The question is which of 9 crystals that contain gallium has a band gap of 0.319 eV, within 0.020 eV. The band gap is calculated with PBEsol in the unnamed code, one candidate at a time.

The table below gives the known mean atomic mass of each candidate.

| candidate | structure | mean atomic mass (u) |
|---|---|---|
| GaCuS2 | R-3m | 49.3 |
| AlGa3In2As6 | Cm | 76.3 |
| AlGa3SbAs3 | Pmm2 | 72.8 |
| La3Lu3Ga2O10 | Fmm2 | 68.9 |
| Ga3AlAs4 | P3m1 | 67.0 |
| Al3GaIn2As6 | C2 | 69.2 |
| ScGaN2 | P3m1 | 35.7 |
| SrGaGeH | P3m1 | 57.7 |
| GaIn2SbAs2 | P3m1 | 95.2 |

For crystals that contain gallium, previous results suggest that the mean atomic mass and the band gap tend to move in opposite directions. So a candidate with a higher mean atomic mass is likely to have a smaller band gap.

I started with ScGaN2, which gives 2.229 eV.

The result is above the target, so I moved to a crystal with a higher mean atomic mass, namely AlGa3In2As6 (76.3 u). That gives 0.153 eV.

Drawing a straight line through the last two points, the target sits near a mean atomic mass of 73.1 u. The closest remaining crystal is AlGa3SbAs3, at 72.8 u, which gives 0.327 eV.

So this crystal is the one, found after three runs.